Biaxial strain in the (001) plane required for a target mean nearest-neighbour distance in ZrTi3Si4 (Pm)

The question addressed is at which biaxial strain in the (001) plane the mean nearest-neighbour distance of ZrTi3Si4 (Pm) comes to 2.5374 Å, within 0.0010 Å. It is answered with PET-OMat-S calculations in UPET. No settings other than -0.75, 0, +0.75 and +1.5 % can be used for runs.

The first run, at 0 %, gives 2.5177 Å. Because stretching a crystal usually moves its atoms apart, and the value so far is too low, the search was moved to +1.5 %. A value of 2.5379 Å was found. The search is concluded after two runs. The setting +1.5 % gives 2.5379 Å, which meets the target of 2.5374 Å.